**A crystal of specified density from crystals that contain bromine**

Target: a density of 4.277 g/cm³ within 0.100 g/cm³, among 10 crystals that contain bromine. Each candidate is calculated in turn with PBEsol in SIESTA 5.4.2. Known mean atomic mass of the candidates:

| candidate | mean atomic mass (u) |
|---|---|
| Na2AgSbBr6 (Fm-3m) | 75.50 |
| Rb2SnBr6 (Fm-3m) | 85.45 |
| Cu2BrCl (R-3m) | 60.61 |
| Li4H3BrO3 (P2_1/m) | 14.43 |
| CdSnSbBr (Pmmn) | 108.20 |
| NaBrO3 (P2_13) | 30.18 |
| Rb2AgSbBr6 (Fm-3m) | 88.00 |
| K2AgSbBr6 (Fm-3m) | 78.72 |
| CsRbLi4Br6 (C2/m) | 60.46 |
| Cs2AgSbBr6 (Fm-3m) | 97.49 |

The choice is guided by earlier results for crystals that contain bromine: where the mean atomic mass is higher, the density is mostly higher as well. NaBrO3 comes first and gives 3.435 g/cm³. Too low, hence a higher mean atomic mass. CsRbLi4Br6, at 60.46 u, gives 3.608 g/cm³. Too low. Next is Na2AgSbBr6, whose mean atomic mass is higher at 75.50 u, giving 3.763 g/cm³. To bring the value up, Rb2AgSbBr6 with a higher mean atomic mass (88.00 u) is calculated next: 4.306 g/cm³. This crystal meets the target 4.277 g/cm³ within the tolerance and ends the search after four runs.